The aim here is to find the strain along [010] under uniaxial stress at which Mn2GaPt (Pmmm) attains a mean nearest-neighbour distance of 2.6191 Å, to within 0.0020 Å. The mean nearest-neighbour distance is computed with PBEsol in VASP 6.6.1. Calculations are available only at the following settings: -2, -1, 0, +1 and +2 %.

We begin at −2 %, where the calculation yields 2.6402 Å.

A value that is too high at the very end of the range leaves only one direction open. The search accordingly moves to 0 %, where the result is 2.6201 Å.

This meets the target of 2.6191 Å within the tolerance, which concludes the search after two runs.